### Choice of strain along [001] under uniaxial stress for a target density in Ge3Sn3N8 (Pm)

For Ge3Sn3N8 (Pm), the density is to be brought to 5.457 g/cm³, within 0.004 g/cm³, by choice of strain along [001] under uniaxial stress. Each run is a calculation with PBE in GPAW 26.7.0. The set of settings for which results can be obtained is limited to -2, -1, 0, +1 and +2 %.

First run: 0 %, result 5.477 g/cm³. The current result is too high. It is known that stretching a crystal usually lowers its density. The search therefore moves to +2 %, which yields 5.439 g/cm³. A straight line through the last two runs reaches the target at about +1.1 %. The nearest available setting is +1 %, which gives 5.456 g/cm³. The tolerance is met, so no further run is needed.